**Adjusting biaxial strain in the (010) plane to reach a target strain normal to the plane in ZrHf3 (Pmm2)**

Calculations with PBEsol in the unnamed plane-wave code are used to find at which biaxial strain in the (010) plane the strain normal to the plane of ZrHf3 (Pmm2) equals -1.6 %, within 0.2 %. Calculations are available only at -2.4, -1.2, +1.2 and +2.4 %.

The search begins at -1.2 %, which gives 0.9 %. So far the value is too high. It is known that a crystal that is stretched in a plane usually gets thinner across it, and this points to +2.4 % as the next setting. The calculation there gives -1.7 %. This meets the target of -1.6 % within the tolerance, which ends the search. By interpolation between the runs, the setting for exactly -1.6 % is about +2.26 %.